### Dependence of the mean nearest-neighbour distance of GaAlAs2 (R3m) on strain along [0001] under uniaxial stress

The aim was to find the strain along [0001] under uniaxial stress that brings the mean nearest-neighbour distance of GaAlAs2 (R3m) to 2.458 Å, within 0.001 Å. The calculations used PBEsol in VASP 6.6.1. The calculations are limited to 0, +1.2, +2.4 and +3.6 %.

The first run, at 0 %, gave 2.455 Å.
So far the result is too low. It is known that stretching a crystal usually moves its atoms apart. The search therefore moves to +1.2 %. There the value is 2.458 Å.
This meets the tolerance. In total, the search required two runs.